Target effective hole mass among crystals of three elements

To identify which of 15 crystals of three elements has an effective hole mass of 3.05 mₑ, within 0.10 mₑ, candidates are calculated singly with r2SCAN+D3(BJ) in VASP. Prior to these calculations, the structures were relaxed with PBE.

The minimum direct gap of each candidate is known from earlier calculations and is listed below.

```
candidate  structure  minimum direct gap (eV)
Zn6HgTe7         R3m                      0.8
Mg6HgTe7         R3m                      1.1
Li4AgCl5        R-3m                      3.9
Cd6HgTe7         R3m                      0.6
Al2TeC           R3m                      0.8
MgGeO3          C2/m                      3.4
Ga5As4P          R3m                      0.8
Al4SbAs3          Cm                      1.4
Bi2SeO2       I4/mmm                      1.7
AlBiSe3          R3c                      1.4
AlGa3O6           R3                      3.9
RbLi3O2        P-3m1                      2.4
Si3GeO8         C2/m                      4.3
RbAg3O2        P-3m1                      1.6
MgSiO3          C2/m                      5.5
```

The choice of candidates follows a trend seen in earlier results for crystals of three elements, where a larger minimum direct gap mostly goes with a larger effective hole mass. The search starts with Cd6HgTe7, which gives 0.18 mₑ. Since the value falls short of the target, a crystal with a larger minimum direct gap is chosen next. This is MgGeO3, at 3.4 eV, which gives 2.99 mₑ. The search ends here, since this crystal meets the target within the tolerance.